Target for this series: a mean nearest-neighbour distance of 2.163 Å for TaNb4N5 (C2/m), within 0.002 Å, by adjusting the pressure. Calculations are done with optB88-vdW in SIESTA. The accessible settings are limited to 0, 5, 10 and 15 GPa, and the answer is therefore confined to these values.

At 0 GPa, the result was 2.178 Å. Since the value so far is too high and pressure usually brings the atoms closer together, the search continued with 5 GPa. This run gave 2.167 Å. The result moved towards the target without reaching it. A run further on, at 15 GPa, gave 2.148 Å. The runs at 5 GPa and 15 GPa fall on either side of the target. The next calculation, at 10 GPa, gave 2.157 Å. No available setting gives a result within the tolerance. The two settings on either side of the target of 2.163 Å are 5 GPa and 10 GPa, and the closer of them is 5 GPa, which gave 2.167 Å. Linear interpolation between their results indicates a setting of about 7.0 GPa.